## Determination of the share of Si replaced by Al that sets the mean nearest-neighbour distance of TiSi2 (Cmcm)

Target: a mean nearest-neighbour distance of 2.592 Å for TiSi2 (Cmcm), within 0.010 Å. Variable: share of Si replaced by Al. Method: r2SCAN in the unnamed code. The settings at which a run can be performed are 0, 37.5, 50, 75 and 100 %, and no intermediate values are available.

The first run, at 0 %, gives 2.489 Å. The first run used the outermost setting and gave a value that is too low. Only settings on one side remain, so the next run uses 50 %. It gives 2.598 Å. This is within the tolerance of the target, and the search stops after two runs.